Search over strain along [010] under uniaxial stress for MgSnO2 (P2_1/m), target minimum direct gap 2.254 eV within 0.005 eV, using PBEsol in VASP. Runs are possible only at -1, -0.5, 0, +0.5 and +1 %.

At 0 % the result is 2.287 eV.

The value is above target. One run does not show which way to go, so +0.5 % is tried next, giving 2.317 eV.

By a linear estimate the target lies at about -0.55 %. Next run at -0.5 %, the nearest setting: 2.256 eV.

The target of 2.254 eV is met within tolerance, so the search stops here.